For Ga2SeS (single layer), the share of Se replaced by Te is sought that brings the mean nearest-neighbour distance to 2.4791 Å, within 0.0040 Å, using SevenNet-l3i5 calculations in SevenNet. Only the settings 0, 25, 50, 75 and 100 % can be computed.

At 50 %, the first run yields 2.4669 Å. Below the target, and with one run the way to go is unclear. The run at 100 % gives 2.5113 Å. A straight line through the last two runs reaches the target at about 64 %. The nearest available setting, 75 %, gives 2.4878 Å. The search ends without a match. The neighbouring settings 50 % and 75 % give results on either side of 2.4791 Å, both outside the tolerance. 75 % comes closest, with 2.4878 Å. Linear interpolation puts the target at about 65 %.